Calculations with PBEsol in VASP were used to find the biaxial strain in the (100) plane at which Ba3NbRhO7 (I4mm) has a density of 6.559 g/cm³, within 0.020 g/cm³. The settings at which runs are possible are limited to -1.2, 0, +1.2 and +2.4 %.

The search was started at 0 %, where 6.789 g/cm³ was obtained.

So far the value is too high. The next setting, +2.4 %, was picked on the side indicated by the fact that stretching a crystal usually lowers its density, and it gave 6.565 g/cm³. This lies within the tolerance, and the search was stopped after two runs.